## Tuning the maximum atomic spin moment of Mn2TeS (R-3m) by strain along [0001] under uniaxial stress

For Mn2TeS (R-3m), the maximum atomic spin moment depends on the strain along [0001] under uniaxial stress. Using PBEsol in VASP, we search for the strain along [0001] under uniaxial stress that gives 3.744 μB, within 0.006 μB. Consider only -2.4, -1.2, 0, +1.2 and +2.4 %, since runs at any other setting are not possible here.

At 0 %, the calculation yields 3.681 μB.

The first value lies below the target. A second run at +2.4 % is needed to find the direction, and it yields 3.744 μB. The tolerance is satisfied, and the search is complete.